Which biaxial strain in the (0001) plane gives ZnS (wurtzite) a minimum direct gap of 2.054 eV, within 0.004 eV, is the question here, and calculations with PBE in VASP settle it. Runs are available at -0.75, 0, +0.75 and +1.5 % and at no other settings.

We begin at −0.75 % and obtain 2.084 eV. With the first run at the edge of the range and its value too high, every remaining candidate lies on one side. The search turns to +0.75 % and obtains 2.053 eV. This meets the target of 2.054 eV within the tolerance, so no further runs are needed.